The task is to find the pressure at which ZrPtGe (half-Heusler) has a mean nearest-neighbour distance of 2.6613 Å, within 0.0020 Å. The runs use PET-MAD-S 1.6 in UPET. Runs can be done only at 0, 2, 4 and 6 GPa.

Starting at 0 GPa, the result is 2.6733 Å. Known from physics: pressure usually brings the atoms closer together. With the current value too high, the search moves to 4 GPa and obtains 2.6502 Å.

Drawing a straight line through the last two results puts the target at about 2.1 GPa, so 2 GPa is run next and gives 2.6613 Å. The search therefore ends here, after three runs, with a result close enough to 2.6613 Å.